# Which of the crystals that contain sulfur has the maximum atomic spin moment we are after?

We have 9 crystals that contain sulfur and want one whose maximum atomic spin moment is 1.38 μB, give or take 0.08 μB. The maximum atomic spin moment is calculated with GPAW at the PBEsol level, one crystal at a time.

The table below lists the mean nearest-neighbour distance of each candidate, taken from earlier calculations.

```
candidate         mean nearest-neighbour distance (Å)
Ta8NiC4S8 (R-3m)                               2.2825
Co3Si2SeS (R3m)                                2.2197
V2CuS4 (spinel)                                2.2539
Mn2SeS (C2/m)                                  2.5396
VCuSeS (Pmm2)                                  2.2916
KCrSbAsS7 (P1)                                 2.3592
TiCrCuS4 (Ima2)                                2.2647
TiMnS4 (P2_1/c)                                2.2960
VS2 (Pa-3)                                     2.3762
```

For crystals that contain sulfur, earlier results suggest that the maximum atomic spin moment is mostly larger where the mean nearest-neighbour distance is larger. This is our guide in choosing the next candidate.

First, TiMnS4: the calculation gives 1.76 μB.

That is too high, so we pick a crystal with a smaller mean nearest-neighbour distance: TiCrCuS4, whose mean nearest-neighbour distance is 2.2647 Å. It gives 2.52 μB.

This time the rule of thumb fails: TiCrCuS4 is further from the target than before. So mean nearest-neighbour distance is not all that counts, and we keep going. Since the value is too high, we look for a smaller mean nearest-neighbour distance. Co3Si2SeS has 2.2197 Å, and its result is 0.10 μB.

If we draw a straight line through the last two results, the target falls at a mean nearest-neighbour distance of roughly 2.2435 Å. The closest remaining candidate is V2CuS4 (2.2539 Å), which gives 1.32 μB.

This lies within the tolerance, so we have found our crystal after four runs.